Searching crystals of space group Cm for a given band gap

Which of 11 crystals of space group Cm has a band gap of 0.55 eV? A deviation of up to 0.04 eV is accepted. The band gap is computed with PBE+D3(BJ) in CP2K, for one crystal after another.

Earlier calculations give the formation energy for every candidate. They are listed below.

```
candidate,formation energy (eV/atom)
Al4GaInN6,-1.072
ZnSn7O8,-1.217
AlGaInAs3,-0.299
GaIn3Se4,-0.475
InB4P5,-0.199
Ga3TeSe2,-0.488
AlB4P5,-0.366
Al3In2As4P,-0.327
GaB3As2N2,-0.179
Al3In2As4N,-0.285
Ga4As3P,-0.318
```

Earlier results cover crystals of space group Cm. They show that a higher formation energy mostly comes with a smaller band gap. The workflow uses this to pick candidates.

Al4GaInN6 is calculated first. It gives 2.42 eV.

Since the value is too high, the next crystal needs a higher formation energy. GaB3As2N2 has a formation energy of -0.179 eV/atom. Its calculated value is 0.00 eV.

A linear estimate from the last two results points to a formation energy of about -0.382 eV/atom. The closest remaining candidate is AlB4P5, with -0.366 eV/atom. Its result is 0.53 eV.

This crystal meets the tolerance. The search among candidates is complete.